The task is to find which of 8 crystals of two elements has a band gap of 1.1 eV, to within 0.2 eV. We work through the candidates one by one. The calculations use MVS in VASP. The crystal structures were relaxed with r2SCAN+D3(BJ) before these calculations. For each candidate, the mean atomic mass is known in advance. The values are listed here.

| candidate | structure | mean atomic mass (u) |
|---|---|---|
| BeSe | wurtzite | 44.0 |
| CO2 | Pnma | 14.7 |
| H5C7 | P2_1 | 7.4 |
| BeSe | zinc blende | 44.0 |
| Se2C | Pnma | 56.7 |
| TiS2 | CdI2 type | 37.3 |
| HC | Pbca | 6.5 |
| Te2C | Pnma | 89.1 |

Earlier results for crystals of two elements show a trend. Those with a higher mean atomic mass mostly have a smaller band gap. I used this to choose the next candidate. The search begins with BeSe (wurtzite). Its band gap is 4.0 eV. The result is above the target. The next candidate should have a higher mean atomic mass. We choose Te2C, at 89.1 u. It gives 1.1 eV. With 1.1 eV, Te2C meets the target. The search took two runs in total.